The formation energy across crystals of space group R3m that contain carbon: finding a match to a target

Among 10 crystals of space group R3m that contain carbon, we look for one with a formation energy of 0.514 eV/atom, within 0.030 eV/atom. Each candidate is calculated in turn, using r2SCAN+rVV10 in the unnamed code. Earlier calculations give the following values of volume per atom for the candidates.

| candidate | volume per atom (Å³) |
|---|---|
| Si6GeC7 | 10.5 |
| HfSi6C7 | 11.0 |
| HfSiSnC | 17.2 |
| GeSn5C4 | 18.0 |
| Nb4WCN4 | 10.7 |
| SnGeSiC | 17.4 |
| Si4GeC3 | 13.3 |
| Si4Ge4Sn3C3 | 18.3 |
| Zr3Si4Ge4C3 | 17.1 |
| Si4Ge4Pb3C3 | 19.1 |

Earlier results for crystals of space group R3m that contain carbon show that those with a larger volume per atom mostly have a higher formation energy. This guides the choice of the next candidate.

For the first candidate, Si6GeC7, the calculation gives -0.256 eV/atom. That is too low, so next we take a crystal with a larger volume per atom: Zr3Si4Ge4C3, whose volume per atom is 17.1 Å³. It gives 0.164 eV/atom. Since this falls short, we choose a candidate with a larger volume per atom, namely Si4Ge4Pb3C3 (19.1 Å³). Its result is 0.497 eV/atom. So this crystal is the answer, matching 0.514 eV/atom closely enough.